This search looks for the pressure that gives NaLuTi2O6 (Amm2) a lattice parameter c of 5.5214 Å. The tolerance is 0.0090 Å. Each run uses PBE in the unnamed code. The search is limited to 0, 2.5, 5 and 7.5 GPa. Runs cannot be made at any other setting.

First run: at 0 GPa, the value is 5.6527 Å.

The value so far is too high. It is known that pressure usually shortens the lattice parameters. The next setting is therefore 2.5 GPa. It gives 5.5813 Å.

A linear estimate from the last two runs points to about 4.6 GPa. The closest setting that can be used is 5 GPa. The result there is 5.5258 Å.

The result meets the target of 5.5214 Å within the tolerance. The search stops after three runs.